# Matching a target minimum direct gap within a set of crystals that contain lead

We searched 16 crystals that contain lead for a minimum direct gap of 0.87 eV (within 0.06 eV). The minimum direct gap of each candidate was computed in turn with PBE in PySCF 2.15.1. The crystal structures had been relaxed with PBEsol before these calculations.

Below, the candidates are listed together with their known mean atomic mass.

```
candidate,structure,mean atomic mass (u)
Cs2GePbCl6,Fm-3m,76
PbZrO3,cubic perovskite,69
HfTiPb2O6,Pmm2,74
Cs2GePbI6,Fm-3m,131
TiSnPb2O6,Pmm2,68
TiSnPb2O6,P4mm,68
Sr2TiPbO6,P4mm,53
Cs2GePbBr6,Fm-3m,103
CdPbSeS,R3m,108
Hf2SnPbO6,P4/mmm,78
Cs2Pb2BrCl5,Cmmm,94
Cs2PbO3,Cmcm,87
SnPbO3,cubic perovskite,75
SrHf2PbS6,Amm2,84
BaTi2PbO6,Pmm2,54
SrHf2PbO6,Amm2,75
```

Among crystals that contain lead, a higher mean atomic mass has mostly gone together with a smaller minimum direct gap in earlier results. This trend guides which candidate we try next.

First in line is TiSnPb2O6 (Pmm2). Its minimum direct gap is 1.99 eV. The result exceeds the target, which points to a higher mean atomic mass. We therefore take Cs2GePbBr6 (103 u) and obtain 0.87 eV. This is within the tolerance of the target value, so this crystal is the one we were looking for, found after two runs.